Goal: among 12 crystals that contain carbon, find one whose shear modulus is 168.17 GPa within 5.00 GPa. Method: PET-OMAD-S calculations in UPET 0.3.1, one candidate after another.

The table below lists the formation energy for each candidate. These values come from earlier calculations.

| candidate | formation energy (eV/atom) |
|---|---|
| Ge4SnC (I-4m2) | 0.45 |
| Zr2TaC2N (P3m1) | −1.18 |
| Ti2C (Fd-3m) | −0.72 |
| V4AsPC2 (P-3m1) | −0.72 |
| Mo6C5 (C2/m) | −0.06 |
| NbW2CN2 (P3m1) | −0.57 |
| Ti2TaC2N (P-3m1) | −1.25 |
| ZrAlWC (P-6m2) | −0.41 |
| MgGeC2N4 (C2/m) | −0.21 |
| Hf3CN2 (P2/m) | −1.69 |
| VW3CN3 (Cm) | −0.39 |
| HfWMoC3 (P3m1) | −0.28 |

For crystals that contain carbon, earlier results give a useful rule: when the formation energy is higher, the shear modulus is mostly lower. The choice below follows this rule.

First, Ge4SnC is calculated. The result is a shear modulus of 31.51 GPa.

The result is below the target. The next choice is a crystal with a lower formation energy: Zr2TaC2N, at −1.18 eV/atom. It gives 151.32 GPa.

Linear estimate: a formation energy of about −1.41 eV/atom. Nearest candidate left: Ti2TaC2N, with −1.25 eV/atom. Result: 171.24 GPa.

This crystal meets the target of 168.17 GPa within the tolerance. The search ends here, after three runs.